## Finding the biaxial strain in the (0001) plane at which ZrC (P6_3mc) reaches a given band gap

Using PBEsol in Quantum ESPRESSO 7.5, we search for the biaxial strain in the (0001) plane at which the band gap of ZrC (P6_3mc) lies within 0.004 eV of 0.478 eV. Runs are available only at -3, -2, -1 and 0 %, and no intermediate settings may be used.

At -1 %, the starting point, the result is 0.507 eV. Because the value is too high and one point fixes no direction, we take a second point at -3 %, where we find 0.456 eV. A straight line through the last two runs reaches the target at about -2.1 %. The nearest available setting is -2 %, and it gives 0.479 eV. Since this is close enough to the target of 0.478 eV, no further runs are needed.